**Choosing the strain along [11-20] under uniaxial stress for a target volume per atom in ReMo3S8 (P-6m2)**

Our goal here: a volume per atom of 16.98 Å³ for ReMo3S8 (P-6m2), within 0.02 Å³, by choosing the right strain along [11-20] under uniaxial stress. All runs are done with PBE+D3(BJ) in GPAW. Calculations are limited to this set: -1, 0, +1 and +2 %.

The first run, at 0 %, gives 17.10 Å³. We know that stretching a crystal usually gives it more volume. With the current value too high, that points towards −1 %, and the run there gives 16.99 Å³. This value is close enough to the target, and we stop after two runs.